Using VASP with PBE, we looked for the shear strain between [110] and [001] at which Li2SnPb (Heusler) attains a maximum zone-centre phonon frequency without LO shift of 274 cm⁻¹, accepting results within 1 cm⁻¹. Runs are available at 0, +1.5, +3 and +4.5 % and at no other settings.

Our first calculation was done at +4.5 %. It yields 283 cm⁻¹.

Because the first run was already at a limit of the range and came out too high, the remaining choices all fall on one side. +3 % was next in line and produced 274 cm⁻¹. That result lies within the tolerance, and no further runs were needed. The search took two runs in total.